This section determines the share of W replaced by Nb at which the formation energy of W2Te3S (single layer) reaches -0.495 eV/atom, within 0.020 eV/atom. The question is answered by calculations with SevenNet-0 in SevenNet. The set of permitted settings comprises 0, 25, 50, 75 and 100 % and nothing beyond these.

At 0 %, the first run produces a value of -0.359 eV/atom. The search began at the edge of the range of settings, where the computed value proved too high. All remaining candidates lie on a single side, and among them 50 % is examined next, with a result of -0.504 eV/atom.

This value lies within the tolerance, and the search concludes. Interpolation between the runs places the exact value of -0.495 eV/atom at about 46.9 %.